### Finding the strain along [0001] under uniaxial stress that gives SiO2 (P3_221) the minimum direct gap we want

The question here is at which strain along [0001] under uniaxial stress the minimum direct gap of SiO2 (P3_221) reaches 6.011 eV, within 0.004 eV. We'll answer it with PBE+D4 calculations in CP2K. For the structures, we started from ones relaxed with PBEsol. Keep in mind that the choices are -1.2, 0, +1.2 and +2.4 %. We can't do a run at any other setting.

The first run, at −1.2 %, gives 6.097 eV. Too high on the first try, and that was at the end of the range, so there is nothing further in that direction. We go to 0 %, which comes out at 6.077 eV. The last step went the right way but not far enough, so we go further, to +1.2 %. That gives 6.049 eV. If you draw a straight line through the last two points, it reaches the target near +2.8 %. So we go to +2.4 %, the closest available, and get 6.012 eV. So we're within the tolerance, and that ends the search.